Finding the pressure that gives NaNdZr2O6 (Fm-3m) a target density

I searched for the pressure that gives NaNdZr2O6 (Fm-3m) a density of 5.776 g/cm³, accepting a deviation of 0.030 g/cm³. All runs used PBE with VASP. Runs are possible at 0, 10, 15 and 20 GPa and at no other settings.

At 0 GPa, the calculation gives 5.224 g/cm³. Because pressure raises the density, and the current value is too low, the appropriate next step is 15 GPa. The run there gives 5.668 g/cm³. A straight line through the last two runs reaches the target at about 18.6 GPa. The nearest available setting is 20 GPa, which gave 5.795 g/cm³. This agrees with 5.776 g/cm³ within the tolerance, so no further runs are needed.